# The electron affinity of films with (11-20) faces that contain oxygen: looking for a target value

The target is an electron affinity of 1.2 eV, within 0.1 eV, among 12 films with (11-20) faces that contain oxygen. Calculations with PBEsol in SIESTA 5.4.2 were done for one candidate at a time.

The band gap of each candidate is already known from earlier calculations and is listed in the table below.

| candidate | crystal structure | film | band gap (eV) |
|---|---|---|---|
| Al2O3(11-20) | R-3 | 7.2 Å | 3.471 |
| GaInO3(11-20) | R3c | 10.5 Å | 1.389 |
| MgZnCdO3(11-20) | P3m1 | 9.3 Å | 0.710 |
| MgAlInO4(11-20) | R3m | 8.2 Å | 1.890 |
| ZnCdO2(11-20) | R3m | 6.9 Å | 1.037 |
| CaHfO2F2(11-20) | R3m | 7.4 Å | 4.406 |
| InCuO2(11-20) | P3m1 | 3.5 Å | 0.652 |
| AlInO3(11-20) | R3c | 10.3 Å | 1.837 |
| Na2TaNbO6(11-20) | R-3 | 5.5 Å | 3.372 |
| YAlO3(11-20) | P3m1 | 6.6 Å | 3.900 |
| LiAlO2(11-20) | R-3m | 9.8 Å | 3.442 |
| LaYO3(11-20) | P-3m1 | 7.6 Å | 3.195 |

Earlier results for films with (11-20) faces that contain oxygen show that those with a larger band gap mostly have a smaller electron affinity, and this was used to guide the choice of candidates.

The first candidate is GaInO3(11-20), and its electron affinity comes out as 5.6 eV. The value is above the target, so the next candidate has a larger band gap. This is CaHfO2F2(11-20) (4.406 eV), which gives 1.2 eV. CaHfO2F2(11-20) comes out at 1.2 eV, which meets the target of 1.2 eV, so two runs were enough.